Among 12 crystals that contain zirconium, one with a volume per atom of 14.9 Å³ to within 0.4 Å³ was sought. Candidates were calculated one at a time with r2SCAN+D3(BJ)-ATM in the unnamed plane-wave code. The table that follows gives the mean atomic mass of each candidate, known in advance.

```
candidate             structure  mean atomic mass (u)
BaZrO3         cubic perovskite                  55.3
ZrTiS6                       Pm                  41.4
Zr2HfTiO8                   I-4                  44.7
ZrHf2Si4SnO16              Immm                  39.0
NaLaZr2O6                 Fm-3m                  44.0
ZrZnN2                     P3m1                  46.2
ZrS3                     P2_1/m                  46.9
Lu2Zr2O7                  Fd-3m                  58.6
Zr3HfO8                    C222                  48.3
Zr3Ge3N8                   Imm2                  43.1
Zr4GeO10                   Immm                  39.8
Zr4NbO10                   Immm                  41.2
```

Among crystals that contain zirconium, a higher mean atomic mass has mostly gone with a larger volume per atom in earlier results, and the choice of candidates follows this trend.

1. First in line is NaLaZr2O6, yielding 13.9 Å³.
2. Since the value falls short, a candidate with a higher mean atomic mass comes next. That is ZrZnN2 (46.2 u), which gives 12.2 Å³.
3. Against the expectation from the mean atomic mass, ZrZnN2 moves the result away from the target, showing that other factors matter as well. Since the value falls short, a candidate with a higher mean atomic mass comes next. That is Zr3HfO8 (48.3 u), which gives 14.2 Å³.
4. Since the value is below the target, the next choice is BaZrO3, whose mean atomic mass is higher at 55.3 u. The result is 14.8 Å³.

Hence this crystal is the one being looked for, and no further candidates need to be examined.